The question considered is which of 10 films that contain aluminium reaches an ionisation energy of 6.8 eV, with a tolerance of 0.1 eV. The ionisation energy is computed candidate by candidate, with SCAN in VASP 6.6.1. Before the present calculations, each structure was relaxed with PBE. Each candidate's band gap has already been calculated. The values are given in the table below.

| candidate | crystal structure | film | band gap (eV) |
|---|---|---|---|
| AlInSbAs(11-20) | R3m | 6.6 Å | 0.49 |
| Al2SbAs(11-20) | R3m | 8.5 Å | 1.13 |
| Al4GaP5(11-20) | R3m | 7.8 Å | 1.68 |
| YAl3N4(100) | C2/m | 19.8 Å | 1.39 |
| AlN(11-20) | wurtzite | 7.8 Å | 3.17 |
| AlGa2SbPN(010) | – | 7 Å, Sb at the surface | 1.69 |
| MgAlGaO4(11-20) | R3m | 4.8 Å | 3.20 |
| Al2InAs3(010) | Imm2 | 12.4 Å | 1.12 |
| Al3Sb2As(11-20) | P3m1 | 4.3 Å | 1.80 |
| Sc3AlN4(11-20) | R-3m | 4.7 Å | 0.26 |

In earlier results for films that contain aluminium, the ionisation energy was mostly higher when the band gap was larger. This tendency is used to select among the candidates.

1. Calculated first, AlInSbAs(11-20) has an ionisation energy of 5.1 eV.
2. This result is too low. A crystal with a larger band gap is therefore next. This is AlGa2SbPN(010), with a band gap of 1.69 eV. It gives 5.3 eV.
3. Too low, so the search moves to a larger band gap. AlN(11-20), with 3.17 eV, gives 5.9 eV.
4. Since the result is below target, MgAlGaO4(11-20) is chosen for its larger band gap of 3.20 eV. It gives 6.8 eV.

With this result the target of 6.8 eV is met within the tolerance, and this crystal is therefore the answer.